# Searching crystals of four elements for a target longitudinal speed of sound

Which of 10 crystals of four elements reaches a longitudinal speed of sound of 7.293 km/s, within 0.100 km/s? We answer this with PET-OMAD-S in UPET, calculating one candidate at a time.

The following table gives the known mean atomic mass for all candidates.

```
candidate    structure  mean atomic mass (u)
Al2In2SbAs3        R3m                    79
TiNbAlC           P3m1                    45
TaNbRe2Si8         P-1                    73
Al2In6Sb7As         Cm                   104
AlCuAgPt        P4/mmm                    98
GaIn3AsN3         Amm2                    66
AlB2SbP2         I-4m2                    39
Si4GeSnC6           Cm                    31
LuYPt2Sb2        P-4m2                   150
AlIn2Bi2P        I-4m2                   118
```

This trend holds for crystals of four elements in earlier results: as the mean atomic mass gets higher, the longitudinal speed of sound mostly gets lower. It guides which candidate comes next. TaNbRe2Si8 comes first and gives a longitudinal speed of sound of 6.607 km/s. The result falls short of the target. We pick GaIn3AsN3, with a lower mean atomic mass of 66 u, and obtain 4.992 km/s. Against the rule of thumb, GaIn3AsN3 lands further from the target. The mean atomic mass alone does not decide the outcome. Since the value is too low, we move to a lower mean atomic mass and calculate Si4GeSnC6 (31 u), which yields 9.114 km/s. A linear estimate through the last two results gives a mean atomic mass of about 46 u for the target. TiNbAlC, at 45 u, comes closest among those left and yields 7.325 km/s. With this result inside the tolerance, the search is complete.